## Matching a target density within a set of crystals of the CsCl type

11 crystals of the CsCl type are candidates. Goal: density 6.33 g/cm³ within 0.40 g/cm³. The density of each is computed in turn with BLYP in the unnamed plane-wave code. Candidates and their known mean atomic mass:

```
candidate,mean atomic mass (u)
AlNi,43
TiNi,53
YHg,145
ScAl,36
PbTe,167
BeNi,34
OsSi,109
RbBr,83
SrCd,100
NaCl,29
AlIr,110
```

Earlier results for crystals of the CsCl type show that those with a higher mean atomic mass mostly have a higher density. This guides the choice of candidates.

Candidate 1, AlIr: density 12.82 g/cm³.

Above target. NaCl, whose mean atomic mass is lower at 29 u, gives 2.16 g/cm³.

By a linear estimate from the last two results, the target lies at about 61 u in mean atomic mass. Next is TiNi (53 u): 6.28 g/cm³.

This crystal is the one sought. Search complete.